Using PET-OMat-S in UPET 0.3.1, we calculate the surface energy of 10 films with (111) faces one at a time until one reaches 0.422 J/m², within 0.050 J/m².

Earlier calculations provide the mean nearest-neighbour distance for each of the candidates, which we collect in the table below.

| candidate | crystal structure | film | mean nearest-neighbour distance (Å) |
|---|---|---|---|
| La3In(111) | Cu3Au type | 14.7 Å | 3.4848 |
| Mn3Ge(111) | Cu3Au type | 4.1 Å | 2.5320 |
| TiAl3(111) | Cu3Au type | 9.1 Å | 2.7340 |
| Mg2Sn(111) | antifluorite | 15.7 Å | 2.9076 |
| Ag3Pd(111) | Cu3Au type | 4.7 Å | 2.7972 |
| Ga2Au(111) | antifluorite | 3.6 Å | 2.6310 |
| Cs2ZrI6(111) | Fm-3m | 13.3 Å | 3.1573 |
| Cu3Pd(111) | Cu3Au type | 8.6 Å | 2.5919 |
| FeCo3(111) | Cu3Au type | 8.0 Å | 2.4643 |
| YB6(111) | Pm-3m | 9.5 Å | 1.7967 |

For films with (111) faces, earlier results indicate that the mean nearest-neighbour distance and the surface energy mostly move in opposite directions, with a larger mean nearest-neighbour distance going with a lower surface energy. We let this guide the search.

The first candidate is Cu3Pd(111), whose surface energy comes out at 1.379 J/m². That is too high, so the next candidate should have a larger mean nearest-neighbour distance: Cs2ZrI6(111), with 3.1573 Å, which gives 0.023 J/m². Drawing a straight line through the last two results, we expect the target near a mean nearest-neighbour distance of 2.9909 Å. The closest remaining candidate is Mg2Sn(111) (2.9076 Å), which yields 0.430 J/m². We have therefore found the crystal in question and can stop here.